Selecting among films that contain selenium by ionisation energy

Goal: an ionisation energy of 5.873 eV, within 0.070 eV, among 11 films that contain selenium. Candidates are calculated singly with HSE06 in VASP. The structures used here come from an earlier relaxation with PBE. The band gap of every candidate is already known from earlier calculations. The table lists these values.

| candidate | crystal structure | film | band gap (eV) |
|---|---|---|---|
| MgPbSeS(11-20) | R3m | 6.1 Å | 1.397 |
| Pb5Se4S(100) | Immm | 8.7 Å | 1.750 |
| CdHgTeSe(11-20) | R3m | 4.6 Å | 2.311 |
| Si3Se2O4(100) | – | 8 Å, Se at the surface | 4.606 |
| Pb6SeS5(100) | C2/m | 6.4 Å | 0.562 |
| ZnSe2(110) | Pa-3 | 4.5 Å | 2.024 |
| ZnSe(110) | zinc blende | 10.1 Å | 2.760 |
| HgSe(110) | zinc blende | 6.7 Å | 1.383 |
| Mg5Se2S3(11-20) | R3m | 4.1 Å | 3.893 |
| Zr3Ti3Se4O8(001) | – | 8 Å, Se at the surface | 1.928 |
| Pb5Te2Se3(100) | C2/m | 12.9 Å | 1.104 |

For films that contain selenium, earlier results link band gap and ionisation energy: where the band gap is larger, the ionisation energy is mostly higher. This trend guides the choice. First comes Pb5Se4S(100), whose ionisation energy is 5.197 eV. The value falls short of the target. A crystal with a larger band gap is next, CdHgTeSe(11-20) with 2.311 eV, and it gives 5.891 eV. That meets the tolerance. The search ends here after two runs.